Effect of biaxial strain in its plane on the minimum direct gap of Bi2BrClO2 (single layer), with a target value in view

Question: what biaxial strain in its plane gives Bi2BrClO2 (single layer) a minimum direct gap of 3.09 eV, within 0.02 eV? The runs below use LDA as implemented in CP2K. Runs are available at -2, -1, 0, +1 and +2 % and at no other settings.

Run one, at 0 %: 2.99 eV. That is too low, and one run does not show which way to go, so I try −2 %. It gives 3.19 eV. The linear estimate from the last two runs is about −1.0 %. I run the closest setting, −1 %, and get 3.09 eV. That is within the tolerance, so the search ends here.